Calculations with r2SCAN in GPAW 26.7.0 were used to determine the strain along [11-20] under uniaxial stress at which the minimum direct gap of GaSe (R3m) reaches 1.587 eV, within 0.010 eV. The geometries were taken from an earlier relaxation with HSE06+D3. No settings other than -0.8, 0, +0.8 and +1.6 % were considered in the calculations.

At 0 %, the first run yields 1.514 eV. This is too low, and the direction cannot be told from one run, so a second run is made at -0.8 %, giving 1.591 eV. This value lies within the tolerance, so the search was concluded after two runs. By interpolation between the runs, a value of exactly 1.587 eV corresponds to about -0.758 %.